Target: a transverse speed of sound of 2.315 km/s, with a tolerance of 0.030 km/s, from a pool of 9 crystals that contain tellurium. We calculate candidates one by one with MACE-MPA-0 in MACE 0.3.16.

We already have the volume per atom for all candidates from earlier calculations. Here they are.

| candidate | structure | volume per atom (Å³) |
|---|---|---|
| LiMn2InTe4 | I-42m | 33.1 |
| Ge3PbTeSe3 | P4/mmm | 26.0 |
| CoCuTe4 | P2_1/c | 22.5 |
| Hg2TeSe | P3m1 | 34.1 |
| AgTeSe2 | I4/mmm | 24.0 |
| Mg6TeSe4S | P3m1 | 27.6 |
| Mg6Te5Se | P3m1 | 33.2 |
| Mn4Te2SeS | R3m | 28.7 |
| Zr2TeSO2 | P2_1 | 16.8 |

Earlier results for crystals that contain tellurium show that those with a larger volume per atom mostly have a lower transverse speed of sound. We use this to choose the next candidate. For Ge3PbTeSe3, the first candidate, the transverse speed of sound is 2.077 km/s. Since that is too low, we choose CoCuTe4, with a smaller volume per atom of 22.5 Å³, and obtain 2.240 km/s. Too low. We move to a smaller volume per atom and take Zr2TeSO2, with 16.8 Å³, which gives 2.297 km/s. The search stops with this crystal, since it is the one we were looking for.